At which pressure does the lattice parameter a of Ga2In3As2P3 (R3m) come to 4.120 Å, within 0.004 Å? We answer this with calculations using PBE in CP2K. Calculations were possible only at 0, 1, 2, 3 and 4 GPa.

At 1 GPa, the first calculation gives 4.142 Å.

The value so far is too high. Since pressure usually shortens the lattice parameters, the next setting should lie on the side that corrects this, so we try 2 GPa, which gives 4.120 Å. With this result inside the tolerance, we can stop the search.